Here the strain along [1-100] under uniaxial stress is varied until the minimum direct gap of InSe (R3m) comes to 0.74 eV, allowing 0.01 eV either way. Each run is an r2SCAN+D3(BJ) calculation in VASP. Only the following settings can be run: -2, -1, 0, +1 and +2 %.

The first calculation is at 0 % and yields 0.82 eV. Since the result is too high and a single run cannot tell the direction, I checked +1 % as well. The result there is 0.75 eV. This result is close enough to 0.74 eV, and the search ends after two runs.